## Biaxial strain in its plane needed to reach a target band gap in BiSbTe3 (single layer)

At which biaxial strain in its plane does the band gap of BiSbTe3 (single layer) reach 0.981 eV, within 0.010 eV? This is answered here by calculations with HSEsol in VASP. The crystal structures were relaxed beforehand with PBEsol, a different method from the one used for the values here. The data set covers the settings 0, +0.8, +1.6 and +3.2 % and no others.

A first calculation at 0 % yields 1.132 eV. The search began at one boundary of the settings, where the value proved too high. Moving to the only side left, it tries +0.8 % and finds 1.050 eV. A straight line through the last two runs reaches the target at about +1.47 %. The nearest available setting is +1.6 %, which gives 0.978 eV. That result is close enough to the target of 0.981 eV, and no further runs are needed.